Question: at what biaxial strain in the (0001) plane does the density of WSe2 (P6_3/mmc) reach 10.5 g/cm³, within 0.1 g/cm³? I answered this with PET-OMAD-S+D3(BJ) calculations in UPET. There are no runs outside -2.4, -1.2, 0, +1.2 and +2.4 %, so intermediate settings cannot be checked.

First run, at −1.2 %: 10.2 g/cm³.
The last value is too low, and stretching a crystal usually lowers its density. The next setting is therefore −2.4 %, with a result of 10.4 g/cm³.
That is within the tolerance of the target, so the search stops here after two runs.